Our task is to find, among 10 crystals of space group Pm-3m that contain carbon, a crystal with a lattice parameter a of 3.7554 Å, within 0.0400 Å. Each candidate gets its own SevenNet-0 calculation in SevenNet. Here is the mean atomic mass for all the candidates, known before we begin:

| candidate | mean atomic mass (u) |
|---|---|
| Gd3ZnC | 109.8 |
| Zr3HfC4 | 62.5 |
| Mn3InC | 58.3 |
| Nb4C3N | 52.7 |
| Ti3AlC | 36.5 |
| ZnCo3C | 50.8 |
| Cr4C3N | 32.3 |
| ZnNi3C | 50.7 |
| Hf3AlC | 114.9 |
| HfTa3C4 | 96.2 |

Here the mean atomic mass helps us. For crystals of space group Pm-3m that contain carbon, earlier results show that a higher mean atomic mass mostly means a larger lattice parameter a, so we pick candidates accordingly.

1. Our first calculation, for Mn3InC, gives a lattice parameter a of 3.9487 Å.
2. That is too high, so we pick a crystal with a lower mean atomic mass: ZnNi3C, at 50.7 u, which gives 3.7633 Å.

This crystal fits 3.7554 Å, and the search ends here after two runs.